### Crystals that contain barium: a search by volume per atom

The candidates are 12 crystals that contain barium. The goal is a volume per atom of 18.13 Å³, within 1.00 Å³. We calculate the volume per atom of one candidate after another, with PBE in the unnamed code.

Known values of the mean atomic mass for all candidates:

| candidate | structure | mean atomic mass (u) |
|---|---|---|
| Ba3Re | Cu3Au type | 150 |
| BaPtPbSe3 | I-4m2 | 129 |
| BaIn3P3 | Pm-3m | 82 |
| Ba3AlP | Pm-3m | 94 |
| BaMg3H4 | P3m1 | 27 |
| BaAgF3 | cubic perovskite | 60 |
| Ba2Y | antifluorite | 121 |
| BaBr3 | P4/mmm | 94 |
| BaZr2O5 | P4/mmm | 50 |
| Ba3Hf | Cu3Au type | 148 |
| Ba3Bi2 | P-4m2 | 166 |
| BaTa3 | Cu3Au type | 170 |

Among crystals that contain barium, earlier results link mean atomic mass and volume per atom. A higher mean atomic mass mostly means a larger volume per atom. We pick candidates on that basis. The first candidate is Ba3Re. Its volume per atom comes out as 34.90 Å³. That is too high. So a crystal with a lower mean atomic mass is next: Ba3AlP, with 94 u. It gives 47.01 Å³. The rule of thumb did not hold for Ba3AlP. Its result moved away from the target. The mean atomic mass is not all that counts. The search goes on. Since the result was too high, the search moved to BaMg3H4, a crystal with a lower mean atomic mass of 27 u. Its value was 17.09 Å³. Too low. Next is BaAgF3, whose mean atomic mass is higher (60 u). The result is 19.20 Å³. Draw a straight line through the last two results. It meets the target at a mean atomic mass of about 43 u. So we try BaZr2O5, whose mean atomic mass is 50 u. It gives 17.70 Å³. The result meets 18.13 Å³. This is the crystal we sought, found after five runs.